The aim is to find the pressure giving ZrH2 (I4/mmm) an entropy at 298 K of 11.1 J/(K·mol of atoms), accurate to 0.1 J/(K·mol of atoms). Each run is a PET-OMAD-S calculation in UPET 0.3.1. The runs are restricted to 0, 5, 10 and 15 GPa. No other settings can be used.

The first run, at 0 GPa, gives 11.7 J/(K·mol of atoms). The first run used the setting at one end of the range, and its value came out too high. That leaves only the settings on one side, so 10 GPa is tried next. It gives 10.8 J/(K·mol of atoms).

Drawing a straight line through the last two results puts the target at roughly 6.7 GPa. We therefore run at 5 GPa, the closest setting available, and get 11.1 J/(K·mol of atoms). That is within the tolerance, and the search is complete.

Here is the full list of runs from this section, in the order they were run.

```json
[
  {"pressure (GPa)": 0, "entropy at 298 K (J/(K·mol of atoms))": 11.7},
  {"pressure (GPa)": 10, "entropy at 298 K (J/(K·mol of atoms))": 10.8},
  {"pressure (GPa)": 5, "entropy at 298 K (J/(K·mol of atoms))": 11.1}
]
```